## CsHgF3 (cubic perovskite): minimum direct gap against pressure

We look for the pressure that brings the minimum direct gap of CsHgF3 (cubic perovskite) to 3.794 eV. A deviation of 0.040 eV is allowed. The method is r2SCAN, in GPAW. Runs are possible only at 0, 2.5, 5 and 10 GPa.

First run: 0 GPa. Result: 3.540 eV. The first value was too low, and it came from an end setting. Only one direction is open. The next run uses 5 GPa and gives 3.994 eV. A linear estimate from the last two runs gives about 2.8 GPa. The closest setting we can use is 2.5 GPa. The result is 3.784 eV. This is within the tolerance of the target value. We stop here after three runs.